Target: a density of 5.3 g/cm³ for CuBr (zinc blende), within 0.1 g/cm³. Variable: share of Br replaced by Cl. Method: PBEsol in VASP. The settings at which a run can be performed are 0, 25, 50, 75 and 100 %, and no intermediate values are available.

At 75 %, the first calculation yields 4.7 g/cm³. The value is too low. With a single run the direction is unknown, so a second run follows at 25 %, giving 5.2 g/cm³. This meets the target of 5.3 g/cm³ within the tolerance, and the search is complete after two runs.